**A target volume per atom among crystals that contain copper**

To find which of 14 crystals that contain copper reaches a volume per atom of 15.24 Å³ within 0.20 Å³, the candidates are calculated one by one with vdW-DF in SIESTA 5.4.2.

Listed below is the mean atomic mass of each candidate, which is already known.

| candidate | structure | mean atomic mass (u) |
|---|---|---|
| Al2CuAg | Cm | 56 |
| YCuO2 | P6_3/mmc | 46 |
| LaCuAg | P-6m2 | 103 |
| Cu2P2O7 | C2/m | 27 |
| AlCuO2 | P6_3/mmc | 31 |
| Ti2Cu3IrW2 | I4mm | 106 |
| CuScO2 | P6_3/mmc | 35 |
| Ti2Cu3RuW2 | I4mm | 94 |
| TiCu2Mo | Pmn2_1 | 68 |
| Ti2NiCu3W2 | I4mm | 89 |
| Ti2CoCu3W2 | I4mm | 89 |
| ZnCu | CsCl type | 64 |
| GaCuO2 | P6_3/mmc | 41 |
| AlCu | R-3m | 45 |

Among crystals that contain copper, a higher mean atomic mass has mostly gone with a larger volume per atom in earlier results, and the choice of candidates follows this.

With AlCuO2 as the first candidate, the result is 10.61 Å³.

Since the value is too low, a crystal with a higher mean atomic mass is chosen next. This is ZnCu, with 64 u, and it gives 13.77 Å³.

To bring the value up, the next candidate is TiCu2Mo, whose mean atomic mass is higher at 68 u. The result is 14.63 Å³.

Too low a result points to a higher mean atomic mass, and Ti2NiCu3W2, at 89 u, is calculated next, yielding 14.55 Å³.

With Ti2NiCu3W2, the result departs from the target rather than approaching it, so mean atomic mass does not account for everything. The search proceeds. With the value too low, LaCuAg follows, having a higher mean atomic mass of 103 u. It gives 24.41 Å³.

The result is too high, so the next candidate should have a lower mean atomic mass: Ti2Cu3RuW2, at 94 u, which gives 15.06 Å³.

The tolerance is satisfied, which identifies this crystal as the one the search was looking for.